Band gap of W3MoS8 (Pmm2) as a function of biaxial strain in the (010) plane

The aim is to find the biaxial strain in the (010) plane at which the band gap of W3MoS8 (Pmm2) equals 0.79 eV to within 0.01 eV. Calculations were performed with PBE+D3(BJ) in GPAW 26.7.0. The computed settings are restricted to -3.6, -2.4, -1.2 and 0 %.

The search starts at -2.4 %, with a result of 0.86 eV. The result lies above the target. A second run at -3.6 %, needed to establish the direction, gives 0.90 eV. A straight line through the last two runs reaches the target at about -0.3 %. The nearest available setting is 0 %, which gives 0.79 eV. This value lies within the tolerance of the target, and the search stops here.